We search among 9 crystals that contain tin for one with a minimum direct gap of 3.0 eV within 0.1 eV, computing one candidate at a time with HSE06 in VASP. The following table gives the formation energy of the candidates, as obtained in earlier calculations.

```
candidate           structure  formation energy (eV/atom)
SnO2                   rutile                     -1.7325
GeSnO3       cubic perovskite                     -0.9590
CdAu2SnS4               I-42m                     -0.2543
Ba2Sn3O8                 C2/m                     -2.1553
Ca2SiSnP4                 I-4                     -0.6314
TaIrSn           half-Heusler                     -0.7269
Li2CdSnS4               I-42m                     -0.9519
CdSn5S6                  C2/m                     -0.3703
CdAg2SnTe3S                Cc                     -0.3355
```

Among crystals that contain tin, a higher formation energy has mostly gone together with a smaller minimum direct gap in earlier results, and the search makes use of this.

The first candidate is CdAu2SnS4, and its minimum direct gap comes out as 0.3 eV. This is too low, so we take a crystal with a lower formation energy next: GeSnO3, whose formation energy is -0.9590 eV/atom. It gives 3.5 eV. From a linear estimate through the last two points, the target lies at a formation energy of about -0.8489 eV/atom. Li2CdSnS4, at -0.9519 eV/atom, comes closest and returns 3.1 eV. This crystal is the one the search looks for, and the search ends after three runs.